Out of 14 crystals of space group I-4, which one comes to a volume per atom of 9.9 Å³, within 0.7 Å³? We check the candidates one after another with LDA in Quantum ESPRESSO 7.5.

To guide the search, the mean atomic mass of each candidate is listed below:

```
candidate   mean atomic mass (u)
Mg2SiGeAs4                  56.1
LiAgB2S4                    33.1
LiGa2AgTe4                  95.6
Ga2CdSe4                    81.1
ZnAl2Se4                    62.2
Si5GeN8                     23.2
Ga2HgS4                     66.9
In2HgSe4                   106.6
Ca2TiGeN4                   32.1
In5As4P                     90.5
GaPO4                       27.4
Al2CdS4                     42.1
AlPSe4                      62.3
BPO4                        17.6
```

The choice is guided by a pattern seen earlier in crystals of space group I-4. Those whose mean atomic mass is higher mostly have a larger volume per atom.

1. We start with Mg2SiGeAs4, which comes out at 23.4 Å³.
2. The result is above the target, so we turn to a crystal with a lower mean atomic mass, namely Si5GeN8 (23.2 u), which gives 9.6 Å³.

That settles it: this crystal is the one we were after.